Worked exercise: finding the biaxial strain in its plane that gives SnSb2Te4 (single layer) a chosen ionisation energy

Our target is an ionisation energy of 5.06 eV for SnSb2Te4 (single layer), with a tolerance of 0.02 eV. The quantity to vary is the biaxial strain in its plane. Calculations are done with rSCAN in VASP. The crystal structures were relaxed beforehand with PBEsol. Runs are possible only at the settings -1, 0, +1 and +2 %.

Start with a run at 0 %. This gives 4.90 eV.

That is too low. A single point does not show the trend. A run at +2 % gives 5.13 eV.

A linear estimate from the last two runs gives about +1.4 %. The nearest setting we can use is +1 %. There the value is 5.05 eV.

This lies within the tolerance, so we are done.